# Which of the crystals of three elements has the wanted mean nearest-neighbour distance

Problem: which of 13 crystals of three elements has a mean nearest-neighbour distance of 2.19 Å, within 0.04 Å? I calculate the mean nearest-neighbour distance with MACE-MPA-0 in MACE 0.3.16, one candidate at a time. The table lists the mean atomic mass, which I already have for all candidates.

```
candidate  structure  mean atomic mass (u)
In2Fe4Co        R-3m                  73.1
ScGaN2          Imma                  35.7
ZrTiGe2         Pmmn                  71.1
Sn3CO8          P3m1                  41.3
NbSi3C4        P-4m2                  28.2
ZrGeTe4       Cmc2_1                 112.4
LaCo4Ni         Cmmm                  72.2
ZrNb7N8         Pmmm                  53.4
La2Cu2Ag      P4/mbm                 102.6
La3PTe2       I4/mmm                 117.2
GaCuO2          P3m1                  41.3
La2CuSi       P4/mmm                  92.4
YScN2           C2/m                  40.5
```

I choose using a trend from earlier results for crystals of three elements: where the mean atomic mass is higher, the mean nearest-neighbour distance is mostly larger as well. My first choice is La3PTe2, which gives 3.02 Å. The value is too high, so the next candidate is ZrNb7N8, with a lower mean atomic mass of 53.4 u. It yields 2.20 Å. This is the crystal I was looking for, found after two runs.